The aim is to find the biaxial strain in the (100) plane that gives YCrO3 (Pnma) a density of 5.734 g/cm³, to within 0.010 g/cm³. We run calculations with r2SCAN in VASP 6.6.1 to find it. Only the following settings are possible for the runs: -2, -1, 0, +1 and +2 %.

The first result, at 0 %, is 5.708 g/cm³. The result was too low, so the setting had to change. From physics, stretching a crystal usually lowers its density. This points to -1 %, which gave 5.772 g/cm³. -1 % and 0 % are neighbouring settings. Their results enclose the target of 5.734 g/cm³. Still, both miss the tolerance. The nearer result is for 0 %, at 5.708 g/cm³. A straight line between them meets the target at about -0.4 %.